Which of the 11 crystals that contain lanthanum has a Debye temperature of 191 K, to within 9 K? The Debye temperature is calculated for one candidate at a time with PBEsol in the unnamed plane-wave code. For reference, the table below lists the volume per atom of every candidate, taken from earlier calculations.

```
candidate    structure  volume per atom (Å³)
Th3LaZn2          Fmm2                25.906
LaRh2      cubic Laves                18.137
LaSc2S4Br       P4/mmm                28.562
La2Br5Cl            Pm                29.494
La2ZnSiO6          R-3                11.120
KLaSn2O6        P4/mmm                13.366
LaNdS2          P4/mmm                23.729
LaAuSb2         P4/nmm                25.289
La3YO            Pm-3m                26.431
LaYTa2O8            C2                12.800
La2TiPbO6          R-3                14.731
```

The search draws on a trend seen in earlier results for crystals that contain lanthanum, where a larger volume per atom mostly comes with a lower Debye temperature.

The calculation for La3YO, the first candidate, yields a Debye temperature of 249 K.

Since the value is too high, La2Br5Cl is tried next because of its larger volume per atom of 29.494 Å³. Its result is 195 K.

This crystal meets the target of 191 K, which concludes the search after two runs.